Search for the pressure that gives PbAs2O6 (P-31m) a target change in volume per atom

Sought: the pressure at which the change in volume per atom of PbAs2O6 (P-31m) reaches -3.86 %, within 0.20 %. This is answered by calculations with PBEsol in Quantum ESPRESSO. The available settings are limited to 2.5, 5, 7.5 and 10 GPa.

The search begins at 2.5 GPa, which gives -2.04 %.

An extreme setting was used first and produced a result above the target. Only one side of the range is left to search. 5 GPa gave -3.85 %. The target of -3.86 % is met within the tolerance. The search is complete after two runs.